The search is for one of 10 crystals of space group Cm that contain phosphorus with a Young's modulus of 58 GPa, give or take 2 GPa. Each candidate is calculated in turn with SevenNet-l3i5 in SevenNet.

Previous calculations provide a starting point: the formation energy of each candidate, shown here.

```
candidate      formation energy (eV/atom)
TaNb2P2C                            -0.64
MgZn2Si2GeP6                        -0.22
Ga5AsP4                             -0.40
AlGa2In2As2P3                       -0.36
Ga5SbAsPN2                          -0.07
AlGa6As5P2                          -0.39
AlGa2In2As4P                        -0.34
Ga4In4As3P5                         -0.30
AlIn2B2P5                           -0.18
GaIn5Sb2As3P                        -0.21
```

Among crystals of space group Cm that contain phosphorus, a higher formation energy has mostly gone together with a lower Young's modulus in earlier results. That helps decide which candidate to try.

The search begins with Ga5AsP4, giving 95 GPa.

That is too high, so the next pick has a higher formation energy: Ga4In4As3P5, at -0.30 eV/atom. It gives 87 GPa.

The result is above the target, so we turn to a crystal with a higher formation energy, namely MgZn2Si2GeP6 (-0.22 eV/atom), which gives 57 GPa.

With this result, the search is over: this is the crystal we wanted, found after three runs.